Among 11 crystals of 5 elements, a crystal with a formation energy of -1.4688 eV/atom, within 0.1000 eV/atom, was sought. Candidates were calculated one after another with MACE-MPA-0+D3(BJ) in MACE 0.3.16. The table below lists the volume per atom of the candidates, as obtained in earlier calculations.

```
candidate,volume per atom (Å³)
Sc2TaNbN4O2 (Amm2),16.21
Be2SiGeAs2P2 (P1),17.78
La2Y2ScAl3O12 (P-4),11.10
MgAl2Ga2CdO8 (Imm2),10.60
LiInBi4Sb4Te14 (P2/m),31.75
Na2GaH4ClO4 (P4/nmm),12.11
AlGa2In5Te3Se5 (Pm),30.00
Hg2GeSnAsP3 (P1),24.27
Cs2CdSeSO6 (R-3m),18.60
Ti2SiGeN4O2 (P1),14.69
KBaTiNbO6 (F-43m),12.97
```

Among crystals of 5 elements, earlier results had shown that a larger volume per atom was mostly accompanied by a higher formation energy. I used this to choose the next candidate.

1. For the first candidate, Na2GaH4ClO4, the calculation gave a formation energy of -1.6458 eV/atom.
2. The value fell short of the target, and Ti2SiGeN4O2, whose volume per atom of 14.69 Å³ was larger, was calculated next. It gave -1.4849 eV/atom.

It was thus the crystal the search had aimed at, and no further candidates were examined.